For 12 crystals that contain lead, the band gap is not yet known. The crystal that reaches 1.39 eV, within 0.10 eV, is located by calculating the candidates successively with HSEsol in VASP. These calculations start from structures that had been relaxed with PBE. The mean atomic mass is already known for each candidate and is listed below:

```
candidate          structure  mean atomic mass (u)
YPb2BiO6               Fm-3m                 80.83
MgPbO2                P4/nmm                 65.88
PbTiO3      cubic perovskite                 60.61
Zr2TiPb3O9                Cm                 66.39
SiGe2PbO8                 C2                 42.38
PbTe               rock salt                167.40
BaSr2PbO              P4/mmm                107.15
Ba2HfPbO6             P4/mmm                 75.63
SnPb2SeS2               P3m1                112.70
HfTi2Pb3O9             P-3m1                 69.32
LaTaPb2O6                 R3                 83.03
ZnPb2Te2S               P3m1                127.84
```

The selection is guided by a trend found earlier for crystals that contain lead: those with a higher mean atomic mass tend to have a smaller band gap.

1. The first candidate is Zr2TiPb3O9, for which the band gap comes out as 4.11 eV.
2. Being too high, this result points to a crystal with a higher mean atomic mass. The choice falls on ZnPb2Te2S (127.84 u), which yields 1.46 eV.

This crystal therefore meets the requirement, and the search ends.